Runs with LDA in CP2K determine the share of Te replaced by Se at which PbTe (rock salt) has a mean nearest-neighbour distance of 3.0963 Å, within 0.0090 Å. Runs are possible at 0, 25, 50, 75 and 100 % only.

A first run at 0 % returns 3.1760 Å. The first result, from a setting at the end of the range, lies above the target. The remaining settings all lie on one side, and the search picks 50 % from them. This run returns 3.0918 Å. This result is close enough to 3.0963 Å, and the search ends after two runs.